The aim was to find which of 9 crystals that contain bromine had a minimum optical phonon frequency of 34 cm⁻¹, within 1 cm⁻¹. The minimum optical phonon frequency was calculated with PBE+D3(BJ) in SIESTA, one candidate at a time.

Earlier calculations had already given the volume per atom of every candidate. These values were as follows.

```
candidate,structure,volume per atom (Å³)
RbK5Br6,C2/m,36.189
Li2CuBr3,P-3m1,19.469
Cs3BrCl2,P-6m2,43.633
Li5BrCl4,I4/mmm,16.792
Na2CuBr3,P-3m1,23.147
SbBr3,C2/m,33.456
Rb3BrCl2,P-6m2,37.410
CuAg2Br3,P-3m1,22.037
KSr2AsBr2,P-6m2,33.516
```

Since earlier results for crystals that contain bromine had mostly paired a larger volume per atom with a lower minimum optical phonon frequency, this relation was used to pick the next candidate.

The first candidate was Li2CuBr3, with a minimum optical phonon frequency of 51 cm⁻¹.

The value lay above the target. KSr2AsBr2, with a larger volume per atom of 33.516 Å³, was calculated next and gave 49 cm⁻¹.

A result that high called for a larger volume per atom. The next candidate, Cs3BrCl2, with a volume per atom of 43.633 Å³, gave 35 cm⁻¹.

The result matched the target of 34 cm⁻¹ within the tolerance, so this crystal was the one sought.